Worked example: which share of Ba replaced by Sr yields the wanted density for BaPtSb (P-6m2)

Our target is a density of 8.73 g/cm³ for BaPtSb (P-6m2), with a tolerance of 0.01 g/cm³. The quantity to vary is the share of Ba replaced by Sr. Calculations are done with PBEsol in the unnamed plane-wave code. Runs are possible only at the settings 0, 33.3, 66.7 and 100 %.

Start with a run at 66.7 %. This gives 8.60 g/cm³. This is too low. One run alone does not tell us which way to go, so we try 100 %. It gives 8.57 g/cm³.

The value moved away from the target. So the next run is at 33.3 %, in the opposite direction. The result is 8.65 g/cm³. We are closer, but still short of the target. We push on to 0 % and get 8.73 g/cm³. This is within the tolerance. The search ends here.